Determination of the pressure that yields a prescribed band gap in CuI (zinc blende)

The aim is a band gap of 1.208 eV for CuI (zinc blende), with a tolerance of 0.005 eV. The required pressure is located by a series of PBEsol calculations in Quantum ESPRESSO. The settings considered here are restricted to 0, 0.5, 1 and 2 GPa.

The search is begun at 0.5 GPa, where 1.193 eV is found. This value is too low, and a single run does not show in which direction to proceed, so a second run is made at 0 GPa. It gives 1.166 eV.

From a straight line through the two most recent results, the target is expected at about 0.78 GPa. The run is made at 1 GPa, the nearest available setting, and gives 1.219 eV. No setting was found that meets the target. The results for 0.5 GPa and 1 GPa, which are adjacent, enclose 1.208 eV, yet both lie outside the tolerance. The nearest value, 1.219 eV, is obtained with 1 GPa, and a straight line between the two results reaches the target at roughly 0.79 GPa.

In the table below, the runs are reproduced in the order in which they were made.

| pressure (GPa) | band gap (eV) |
|---|---|
| 0.5 | 1.193 |
| 0 | 1.166 |
| 1 | 1.219 |